We are given 10 crystals that contain silicon and wish to find one whose longitudinal speed of sound lies within 0.20 km/s of 9.80 km/s. The longitudinal speed of sound is computed for a single candidate at a time, with PBEsol in Quantum ESPRESSO 7.5. The known mean atomic masses of the candidates are these.

| candidate | mean atomic mass (u) |
|---|---|
| TiPdSi (half-Heusler) | 61 |
| HfPdSi (half-Heusler) | 104 |
| CrSi2 (P6_222) | 36 |
| WSi2 (P6_222) | 80 |
| SiO2 (Pa-3) | 20 |
| SiSe2 (P3_221) | 62 |
| LiNi2Si (Heusler) | 38 |
| ZrHfSiGeO8 (I-4m2) | 42 |
| CoNiSi (half-Heusler) | 49 |
| VNiSi (half-Heusler) | 46 |

For crystals that contain silicon, earlier results indicate that the longitudinal speed of sound is mostly lower where the mean atomic mass is higher. We let this steer the search.

The first candidate is VNiSi, whose longitudinal speed of sound comes out at 7.10 km/s. The result is below the target. The next candidate should have a lower mean atomic mass, and SiO2, at 20 u, gives 11.83 km/s. From a linear estimate, a mean atomic mass of about 31 u should hit the target. Of the remaining crystals, CrSi2 is closest at 36 u, and its result is 9.17 km/s. The search closes without a result. Both the rule used to choose candidates and the values computed so far point to a mean atomic mass in the interval from 20 u to 36 u, and no candidate left untested lies in it. Of the crystals examined, CrSi2 came closest, at 9.17 km/s.